This entry records a search for the strain along the line at right angles to a shortest lattice vector under uniaxial stress that brings the band gap of MoS2 (single layer) to 1.734 eV, with a tolerance of 0.008 eV. Each run uses PBEsol in GPAW. The settings open to calculation are limited to -1.6, -0.8, 0, +0.8 and +1.6 %.

The initial calculation, at 0 %, returns 1.794 eV.
The value is above the target. One run alone does not indicate the direction, so a second is made at -0.8 %, giving 1.830 eV.
On a linear estimate from the two latest runs, the target lies near +1.33 %. The nearest setting is +1.6 %, giving 1.719 eV.
Since the target falls between the values at 0 % and +1.6 %, +0.8 % is tried next. It gives 1.757 eV.
The search ends without a match. Settings +0.8 % and +1.6 % are neighbours whose results bracket 1.734 eV, yet both fall outside the tolerance. Of the two, +1.6 % comes closest at 1.719 eV. Linear interpolation puts the target at roughly +1.28 %.

The runs discussed, in the order in which they were done:

| strain (%) | band gap (eV) |
|---|---|
| 0 | 1.794 |
| -0.8 | 1.830 |
| 1.6 | 1.719 |
| 0.8 | 1.757 |